## A search over biaxial strain in the (0001) plane for a chosen band gap of Al2SeS (R3m)

This search concerned the biaxial strain in the (0001) plane needed for Al2SeS (R3m) to reach a band gap of 1.203 eV, within 0.010 eV. The band gap was calculated with PBE+D4, using CP2K. Runs were possible at -1.2, 0, +1.2 and +2.4 % and at no intermediate or further settings.

The search began at 0 %, which gave 1.119 eV. Too low a value had been obtained, and with only one run the direction was unclear. At +2.4 %, the second run gave 0.976 eV. A linear estimate from the last two runs put the target at about -1.4 %, so the next run was made at the nearest available setting, -1.2 %. It gave 1.197 eV. This met the target within the tolerance, which concluded the search.

The table below collects every run from this section, in the order in which they were performed.

| strain (%) | band gap (eV) |
|---|---|
| 0 | 1.119 |
| 2.4 | 0.976 |
| -1.2 | 1.197 |